The aim here is to find the pressure that gives Ga4In4Se7S (P3m1) a density of 5.8 g/cm³, within 0.1 g/cm³. All runs use PBE+D3(BJ), in GPAW 26.7.0. Values can be obtained at 0, 2, 4 and 8 GPa, but not in between.

A first run is made at 0 GPa. The result is 5.2 g/cm³. So far the value is too low. It is known that pressure raises the density. The search therefore moves to 4 GPa, which gives 5.8 g/cm³. This meets the target of 5.8 g/cm³ within the tolerance. The search is complete.